# Finding the biaxial strain in the (110) plane that gives NbAs (I4_1md) a target volume per atom

For NbAs (I4_1md), we search for the biaxial strain in the (110) plane that gives a volume per atom of 16.86 Å³ within 0.06 Å³, using vdW-DF3-opt2 in Quantum ESPRESSO 7.5. A run is possible at -2, -1, 0, +1 and +2 %, and at no setting in between or beyond.

The search begins at 0 %, which gives 17.41 Å³. So far the result is too high. Because stretching a crystal usually gives it more volume, the next run uses -1 % and obtains 17.14 Å³.

The last two runs, joined by a straight line, point to about -2.0 %. The closest available setting, -2 %, gives 16.87 Å³. This value falls within the tolerance of the target, so the search ends here after three runs.

The following table records all runs from this section in the order they ran.

```json
[
  {"strain (%)": 0, "volume per atom (Å³)": 17.41},
  {"strain (%)": -1, "volume per atom (Å³)": 17.14},
  {"strain (%)": -2, "volume per atom (Å³)": 16.87}
]
```